Finding the share of Cr replaced by Fe that gives Cr (bcc) the wanted density

This search looks for the share of Cr replaced by Fe that gives Cr (bcc) a density of 7.46 g/cm³, within 0.03 g/cm³. All runs use MEAM in LAMMPS 22 Jul 2025. Runs can only be done at the following settings: 0, 25, 50, 75 and 100 %.

Our first run is at 25 %, with a result of 7.39 g/cm³.

That is too low, and from one run we cannot tell which way to go, so the second run is at 0 %. It gives 7.22 g/cm³.

The last step went the wrong way, so the next run is on the other side, at 50 %. It gives 7.56 g/cm³.

So the target of 7.46 g/cm³ is bracketed by two neighbouring settings, 25 % and 50 %, without either being close enough. The closest result is 7.39 g/cm³, for 25 %. A linear estimate between the two puts the crossing at about 35 %.